The aim is to find the share of Br replaced by I at which the mean nearest-neighbour distance of CsBr (CsCl type) reaches 3.678 Å, within 0.010 Å. Calculations with PBEsol in VASP are used to answer this. At settings other than 0, 25, 50, 75 and 100 %, no runs could be done.

The search begins at 100 %, and the result there is 3.909 Å. With the first run at the limit of the range and its value too high, only the settings on the far side were left to try. 50 % came next and gave 3.806 Å.

The direction was right, but the step was too small. A run further on, at 25 %, gives 3.746 Å. The last step went the right way but not far enough, so the next run is at 0 %, further on. It gives 3.678 Å. This meets the target within the tolerance, which ended the search.